Among 10 crystals of space group P4/mmm, we look for one with a shear modulus of 47.35 GPa, within 3.00 GPa, calculating each candidate separately with PET-OMat-S in UPET 0.3.1. For each candidate, the mean nearest-neighbour distance is already available from earlier calculations.

| candidate | mean nearest-neighbour distance (Å) |
|---|---|
| Fe6RuGe | 2.50 |
| NaLaPI | 3.03 |
| Al3Ni4Cu | 2.48 |
| MnAl2Ni3 | 2.50 |
| Ba2CeWS6 | 2.68 |
| VCu3 | 2.52 |
| Mo2SiN | 2.34 |
| HfTiCN | 2.20 |
| K2NbVO6 | 2.11 |
| Ti2NiRu | 2.63 |

Earlier results indicate that, for crystals of space group P4/mmm, the shear modulus is mostly lower where the mean nearest-neighbour distance is larger. The choice of candidates follows this pattern.

First in line is MnAl2Ni3, with a calculated value of 52.15 GPa. Since the value is too high, we turn to VCu3, with a larger mean nearest-neighbour distance of 2.52 Å. The result is 47.61 GPa. The result is close enough to 47.35 GPa, so this crystal is the one the search was looking for.